We searched for the biaxial strain in the (100) plane that brought the mean nearest-neighbour distance of BaTiO3 (P4mm) to 2.083 Å, to within 0.001 Å, using LDA calculations in SIESTA. Only a fixed set of settings was available for the simulations: -1.5, 0, +1.5 and +3 %.

At 0 %, the starting point, the result was 2.091 Å. The value was above the target, but one run gave no direction, so the next was made at +1.5 %, giving 2.083 Å. This matched 2.083 Å closely enough, and the search was complete.